One at a time, candidates from 10 crystals of space group Cm are calculated with SevenNet-0 in SevenNet until one shows a transverse speed of sound of 5.25 km/s, within 0.10 km/s. The search can draw on the mean atomic mass of each candidate, already known and given in the table below.

```
candidate     mean atomic mass (u)
Gd3GaO6                         64
MgCd4HgSeS5                     76
Hf2Ti3NbN6                      56
Hf2Ti3TaN6                      64
NbSi7C8                         24
WMo7N8                          60
MgIn2Cd2SiO8                    45
Ge3SnPb3C                      121
CaMg2CdTe4                      89
TiSiC2                          25
```

Among crystals of space group Cm, a higher mean atomic mass has mostly gone together with a lower transverse speed of sound in earlier results, and the choice of candidates follows this trend. Hf2Ti3NbN6 is taken first, with a result of 3.39 km/s. To raise the value, a crystal with a lower mean atomic mass is needed. NbSi7C8, with 24 u, gives 5.21 km/s. It is thus the crystal that was looked for.